We search 11 crystals that contain barium for a Young's modulus of 238 GPa, within 8 GPa. One candidate is calculated at a time, with SevenNet-0 in SevenNet.

The following table gives the known formation energy of the candidates. All values are from earlier calculations.

```
candidate	structure	formation energy (eV/atom)
BaPbO3	Imma	-1.75
BaSr2Hf3O9	P-3m1	-3.41
Ba2ZrHfSO5	Imma	-3.05
Ba3InO	Pm-3m	-1.30
Ba4ZnCdSn2	R-3m	-0.52
Ba2ZrRuO6	Fm-3m	-2.53
Ba3Ru2SnO9	P-3m1	-1.89
BaSrTiNbO6	P4mm	-2.98
BaCaHf2O6	Fm-3m	-3.35
Ba2TiTaO6	Fm-3m	-3.07
BaSrHfTiO6	Cm	-3.28
```

The search relies on a rule for crystals that contain barium. From earlier results, those with a higher formation energy mostly show a lower Young's modulus.

1. The first candidate is BaSrHfTiO6. Its Young's modulus comes out as 191 GPa.
2. Too low. We pick a candidate with a lower formation energy, BaSr2Hf3O9 (-3.41 eV/atom). The result is 238 GPa.

This crystal is the match. The search took two runs.